Searching crystals of three elements for a target transverse speed of sound

This record follows a search through 11 crystals of three elements for a transverse speed of sound of 3.89 km/s, within 0.07 km/s. Each candidate is calculated in turn with r2SCAN, using VASP.

For all candidates the mean atomic mass is already known. It is listed here.

| candidate | mean atomic mass (u) |
|---|---|
| Al4As3P (Pmm2) | 45 |
| Mg3GaN (Pm-3m) | 31 |
| ScInN2 (Pmn2_1) | 47 |
| HfNF (half-Heusler) | 70 |
| GePbSe2 (P4/mmm) | 109 |
| Al2CdSe4 (spinel) | 69 |
| CdSiAs2 (I-42d) | 73 |
| YCuO3 (cubic perovskite) | 40 |
| TaMoN2 (P-6m2) | 76 |
| SrCaO2 (P-3m1) | 40 |
| CaCd2Sb2 (P-3m1) | 102 |

Among crystals of three elements, a higher mean atomic mass has mostly gone with a lower transverse speed of sound in earlier results. We use this to pick the next candidate.

1. The search begins with Mg3GaN, and the result is 4.23 km/s.
2. The value is too high, which points to a higher mean atomic mass. The next choice, YCuO3 at 40 u, yields 3.89 km/s.

That matches the target of 3.89 km/s, so this crystal is the one sought.